The pressure at which Zn3CdTe3Se (P3m1) reaches a target maximum zone-centre phonon frequency without LO shift

We determine the pressure for which the maximum zone-centre phonon frequency without LO shift of Zn3CdTe3Se (P3m1) equals 221.03 cm⁻¹ within 1.00 cm⁻¹, and we do so by running PBEsol calculations in VASP. Only the settings 0, 1.5, 3 and 4.5 GPa are open to us for calculations.

At 0 GPa, our first run yields 199.50 cm⁻¹. I start at one end of the range, and the result falls short. This leaves settings on one side only. With 1.5 GPa, the value becomes 206.91 cm⁻¹.

We fit a straight line to the last two runs and find the target at roughly 4.4 GPa. Running at 4.5 GPa, the nearest available setting, gives 220.37 cm⁻¹. This meets the target of 221.03 cm⁻¹ within the tolerance, and the search finishes after three runs.